The question is which of 8 films that contain silicon has an ionisation energy of 3.9 eV, within 0.1 eV. The ionisation energy is calculated for one candidate at a time with PBE+D3(BJ) in CP2K.

Earlier calculations already give the band gap for every candidate, as listed here:

| candidate | crystal structure | film | band gap (eV) |
|---|---|---|---|
| In2Si2O7(110) | C2/m | 5.1 Å | 1.9 |
| SiGeC(010) | Imm2 | 3.4 Å | 0.2 |
| Ga2SiGeO7(010) | Cm | 8.1 Å | 2.0 |
| SiO2(110) | rutile | 5.9 Å | 4.0 |
| Si2GeC(11-20) | R3m | 3.5 Å | 0.8 |
| SiC(110) | zinc blende | 7.7 Å, H-capped | 2.3 |
| Si3N4(0001) | P6_3/m | 7.3 Å | 1.9 |
| CdSiAs2(11-20) | R3m | 8.2 Å | 0.3 |

For films that contain silicon, earlier results show that the ionisation energy is mostly higher where the band gap is larger, so the search follows that trend.

Ga2SiGeO7(010) was calculated first and gives an ionisation energy of 7.5 eV. That is too high, so the next candidate should have a band gap that is smaller: SiGeC(010), with 0.2 eV. It gives 3.9 eV. That matches the target of 3.9 eV, and the search ends after two runs.